Among 14 crystals that contain oxygen, find one with a band gap of 1.2 eV to within 0.1 eV. Each candidate needs its own MS-PBEl calculation in VASP.

For each candidate we already have the mean atomic mass:

```
candidate           mean atomic mass (u)
MgZn4O5 (I-4m2)                       37
AlGa2Ag3O6 (C2/m)                     49
BaSc2SnO6 (P4/mmm)                    44
CeSnO4 (P4/nmm)                       54
CeO2 (fluorite)                       57
TiO2 (P4_2/mnm)                       27
Ba2ZrTiO6 (P4mm)                      51
Sr2CuAuO4 (C2/m)                      62
ZrTiO4 (I-4m2)                        34
BaAl2SnO6 (P4/mmm)                    41
Ba2WMoO6 (Fm-3m)                      65
ScNbO4 (Cmmm)                         34
BaGa2SnO6 (P4/mmm)                    49
BeO (zinc blende)                     13
```

Earlier results for crystals that contain oxygen show a pattern. Those with a higher mean atomic mass mostly have a smaller band gap. This guides our choice.

BaSc2SnO6 comes first. Its band gap is 0.0 eV.

That is too low. So we pick a crystal with a lower mean atomic mass: ZrTiO4, whose mean atomic mass is 34 u. It gives 2.6 eV.

This is above the target. Next comes BaAl2SnO6, whose mean atomic mass is higher: 41 u. It gives 0.0 eV.

The last two results, joined by a straight line, point to a mean atomic mass of roughly 38 u. Next: MgZn4O5 (37 u), result 1.2 eV.

That is the crystal we wanted. It took four runs.